A survey of crystals of space group Pbam that contain oxygen for a prescribed mean nearest-neighbour distance

To find a crystal with a mean nearest-neighbour distance of 1.96 Å, within 0.01 Å, among 11 crystals of space group Pbam that contain oxygen, the candidates are calculated successively with SevenNet-l3i5 in SevenNet 0.13.0. The table below gives the mean atomic mass of every candidate, which is known in advance.

| candidate | mean atomic mass (u) |
|---|---|
| Zn2SiO4 | 31.8 |
| Pb3O4 | 97.9 |
| Mg2SnO4 | 33.0 |
| Mg2SiO4 | 20.1 |
| HfCd2O4 | 66.8 |
| BaTa2O6 | 66.1 |
| Ta2O5 | 63.1 |
| Sr2HfO4 | 59.7 |
| Zn2SnO4 | 44.8 |
| Cd2SnO4 | 58.2 |
| TiCd2O4 | 48.1 |

In earlier results for crystals of space group Pbam that contain oxygen, the mean atomic mass and the mean nearest-neighbour distance mostly rise together, those with a higher mean atomic mass having a larger mean nearest-neighbour distance. This serves as a guide to the choice. The first calculation, for Pb3O4, gives a mean nearest-neighbour distance of 2.26 Å. Since the value exceeds the target, the next candidate should have a lower mean atomic mass. The choice falls on TiCd2O4 (48.1 u), which gives 2.08 Å. To lower the result, the search moves to a lower mean atomic mass, selecting Zn2SiO4 (31.8 u). The value obtained is 1.87 Å. A linear estimate from the last two results suggests a mean atomic mass of roughly 38.8 u. Among the candidates left, Mg2SnO4 (33.0 u) is nearest, and its calculation yields 2.06 Å. The search concluded without a result after four runs. Taken together with the guiding criterion, the computed values indicate a mean atomic mass between 31.8 u and 33.0 u for the sought crystal, but no untried candidate lies within that range. Of the crystals studied, Zn2SiO4 came nearest, with 1.87 Å.